Finding the biaxial strain in the (001) plane that gives W2Mo2Si7Ge (P4mm) a target density

The task is to find the biaxial strain in the (001) plane at which W2Mo2Si7Ge (P4mm) has a density of 8.58 g/cm³, to within 0.03 g/cm³. The density is calculated with PBE in VASP 6.6.1. Calculations can only be carried out at the following settings: -2.4, -1.2, 0, +1.2 and +2.4 %.

The first run, at 0 %, gives 8.28 g/cm³. It is known that stretching a crystal usually lowers its density. Since the value so far is too low, this points the search toward -1.2 %, and that setting gives 8.44 g/cm³. A straight line through the last two runs reaches the target at about -2.3 %. The nearest available setting is -2.4 %, which gives 8.60 g/cm³. That result is close enough to 8.58 g/cm³, and the search stops after three runs.